La2CoO4 (I4/mmm): finding the strain along [100] under uniaxial stress that gives a chosen volume per atom

At what strain along [100] under uniaxial stress does the volume per atom of La2CoO4 (I4/mmm) reach 13.36 Å³, within 0.01 Å³? Calculations with PBE in VASP answer this question. Only the settings -2, -1, 0, +1 and +2 % can be computed.

A first calculation at 0 % gives 13.41 Å³. At this stage the value is too high. Because stretching a crystal usually gives it more volume, the search moves to −2 %. The result is 13.30 Å³. A linear estimate from the last two runs puts the target near −0.9 %. We run at −1 %, the closest available setting, and obtain 13.36 Å³. The result falls within the tolerance around the target. The search is complete after three runs.

The complete sequence of runs is given in the table that follows. Each row corresponds to one run, in chronological order.

| strain (%) | volume per atom (Å³) |
|---|---|
| 0 | 13.41 |
| −2 | 13.30 |
| −1 | 13.36 |